**Picking a crystal by band gap from among films that contain gallium**

We have 13 films that contain gallium, and we want the one whose band gap comes to 2.32 eV, give or take 0.09 eV. Each candidate gets its own PBEsol calculation in VASP.

We start from what earlier calculations tell us about the mean nearest-neighbour distance of each candidate:

```json
[
  {"candidate": "AlGaAsP(010)", "crystal structure": "Pmc2_1", "film": "20.4 Å", "mean nearest-neighbour distance (Å)": 2.380},
  {"candidate": "Ga2InSb2As(100)", "crystal structure": "I-4m2", "film": "8.3 Å", "mean nearest-neighbour distance (Å)": 2.774},
  {"candidate": "GaIn2Sb2As(11-20)", "crystal structure": "P3m1", "film": "4.4 Å", "mean nearest-neighbour distance (Å)": 2.610},
  {"candidate": "GaAl3N4(11-20)", "crystal structure": "P3m1", "film": "7.8 Å", "mean nearest-neighbour distance (Å)": 1.851},
  {"candidate": "Ta3Ga2(100)", "crystal structure": "P4/mbm", "film": "10.2 Å", "mean nearest-neighbour distance (Å)": 2.584},
  {"candidate": "AlGaO3(11-20)", "crystal structure": "R3c", "film": "7.3 Å", "mean nearest-neighbour distance (Å)": 1.846},
  {"candidate": "GaIn2P3(100)", "crystal structure": "Imm2", "film": "6.1 Å", "mean nearest-neighbour distance (Å)": 2.411},
  {"candidate": "Sc2GaN3(110)", "crystal structure": "I4/mmm", "film": "4.4 Å", "mean nearest-neighbour distance (Å)": 2.107},
  {"candidate": "GaInAu2Sn(0001)", "crystal structure": "–", "film": "13 Å, Sn at the surface", "mean nearest-neighbour distance (Å)": 2.706},
  {"candidate": "Ga3Bi2Sb(110)", "crystal structure": "–", "film": "13 Å, Sb at the surface", "mean nearest-neighbour distance (Å)": 2.699},
  {"candidate": "GaIn2As2P(010)", "crystal structure": "Cm", "film": "8.3 Å", "mean nearest-neighbour distance (Å)": 2.444},
  {"candidate": "Al3Ga2As5(11-20)", "crystal structure": "R3m", "film": "6.0 Å", "mean nearest-neighbour distance (Å)": 2.445},
  {"candidate": "LiGaPd2(110)", "crystal structure": "Heusler", "film": "10.5 Å", "mean nearest-neighbour distance (Å)": 2.544}
]
```

Among films that contain gallium, earlier results show that a larger mean nearest-neighbour distance mostly comes with a smaller band gap. This guides which candidate we try next. First up is GaIn2As2P(010), with a band gap of 1.13 eV. As the result falls short of the target, Sc2GaN3(110), with a smaller mean nearest-neighbour distance of 2.107 Å, is calculated next and gives 1.19 eV. With the value below the target, AlGaO3(11-20) is tried next for its smaller mean nearest-neighbour distance of 1.846 Å. The result is 2.26 eV. This result is close enough to 2.32 eV, which makes it the crystal we were after.